The task: find, among 14 crystals that contain fluorine, a crystal whose minimum direct gap is 5.17 eV within 0.20 eV. We run LDA in GPAW 26.7.0, one candidate at a time. For all candidates the mean atomic mass is known in advance:

```
candidate,mean atomic mass (u)
BaCdAsF (P4/nmm),85.9
CsTlF3 (Fm-3m),78.9
NaF (rock salt),21.0
Mg2SnF6 (P-62m),31.3
LuF3 (P-3m1),58.0
BaCuTeF (P4/nmm),86.9
HfTl4SnF12 (P-3m1),74.6
BiTeF (P6_3mc),118.5
CaZnSbF (P4/nmm),61.6
Cs2AgBiF6 (Fm-3m),69.7
Cs2TiF6 (P-3m1),47.5
NaBiF4 (R-3m),51.3
Cs2SnF6 (P-3m1),55.4
BaAgSF (P4/nmm),74.1
```

For crystals that contain fluorine, earlier results point to a pattern: when the mean atomic mass is higher, the minimum direct gap is mostly smaller. We choose candidates with that in mind. For CsTlF3, the first candidate, the minimum direct gap is 2.22 eV. Too low, which points to a lower mean atomic mass. Cs2TiF6, at 47.5 u, gives 5.10 eV. That is close enough to 5.17 eV. This crystal is the answer, and the search took two runs.